Here's the question. At what strain along [0001] under uniaxial stress does the transverse strain of MgHgS2 (P3m1) reach -0.3 %, within 0.1 %? We answer it with PBE calculations in VASP 6.6.1. We can't pick any setting we like. We can run at -2, -1, +1 and +2 %, and only there.

Start with -1 %. It comes out at 0.3 %.

So far the value is too high. We know that a crystal that is stretched in one direction usually shrinks across it. So the next setting is +1 %. It gives -0.3 %. That is within the tolerance. We stop here.